The search covers 8 crystals of space group P-3m1 that contain gold, with the aim of finding a transverse speed of sound of 1.92 km/s (tolerance 0.04 km/s). Candidates were calculated one after another with PET-OMAD-S in UPET.

For all candidates, the mean atomic mass is already known and is given in the following table.

| candidate | mean atomic mass (u) |
|---|---|
| CuAuSb2 | 126 |
| Mg2AlGaAu4 | 117 |
| Sc3AuRh2 | 90 |
| BaGa2Au3 | 145 |
| KAu3Se2 | 131 |
| CsAu3Se2 | 147 |
| RbAu3Se2 | 139 |
| InAuPd2 | 131 |

For crystals of space group P-3m1 that contain gold, earlier results indicate that the transverse speed of sound tends to be lower when the mean atomic mass is higher. This was used to select the next candidate.

1. The search starts with InAuPd2, which gives 1.65 km/s.
2. The value lies below the target. Mg2AlGaAu4, whose mean atomic mass is lower at 117 u, was calculated next and gives 1.90 km/s.

This crystal is the one sought, and the search ends after two runs.